Using PBE+D3(BJ) in VASP, I vary the pressure until the density of LiYZn6P5 (I4mm) is 4.85 g/cm³ to within 0.01 g/cm³. The settings open to me are 0, 0.5, 1 and 1.5 GPa, and nothing else.

Run 1 at 0 GPa: 4.75 g/cm³.

So far the result is too low. I know that pressure raises the density, so the next setting to try was 1 GPa. It gave 4.85 g/cm³.

That matches 4.85 g/cm³ within tolerance. Done.